### Screening crystals that contain indium by band gap

Which of 15 crystals that contain indium reaches a band gap of 1.30 eV, within 0.06 eV? We answer by computing candidates in turn with r2SCAN+D3(BJ) in GPAW 26.7.0. Known values of the formation energy, from earlier calculations, are listed for each candidate in the table.

```
candidate       structure  formation energy (eV/atom)
GaInSeS               R3m                      −0.720
CsRbLiInCl6         F-43m                      −2.007
Ga3InTe2SeS            Cm                      −0.506
Ga5In3Se6S2          P3m1                      −0.688
In4Se3S             P-6m2                      −0.689
In8Te4Se3S           P3m1                      −0.545
LiInS2               P3m1                      −1.104
InSbTe3              P2/m                      −0.255
NbInTe2Se2          P-6m2                      −0.369
GaInSe2               R3m                      −0.653
InS             rock salt                      −0.619
In2Te3               R-3m                      −0.372
InBi2SbS6              Cm                      −0.485
Ga2In2SeS3             Cm                      −0.752
AlGa2In5Te3Se5         Pm                      −0.558
```

In earlier results for crystals that contain indium, a higher formation energy usually accompanies a smaller band gap. Candidates are chosen with this in mind. Our first candidate, In2Te3, yields 0.00 eV. The result is too low. We therefore pick a crystal with a lower formation energy: Ga2In2SeS3, at −0.752 eV/atom. It gives 1.41 eV. A linear estimate from the last two results suggests a formation energy near −0.722 eV/atom. The closest remaining candidate is GaInSeS, with −0.720 eV/atom. Its result is 1.32 eV. It matches 1.30 eV within the tolerance. The search ends after three runs.